Target: a mean nearest-neighbour distance of 2.653 Å for CuPt (R-3m), within 0.001 Å. Setting varied: pressure. Method: MEAM in LAMMPS. Values are available at 0, 3, 6, 9 and 12 GPa. Other settings have no entries.

The search begins at 3 GPa, with a result of 2.661 Å.

So far the result is too high. We know that pressure usually brings the atoms closer together. This points to 6 GPa, which gives 2.653 Å.

This is close enough to 2.653 Å. The search is complete.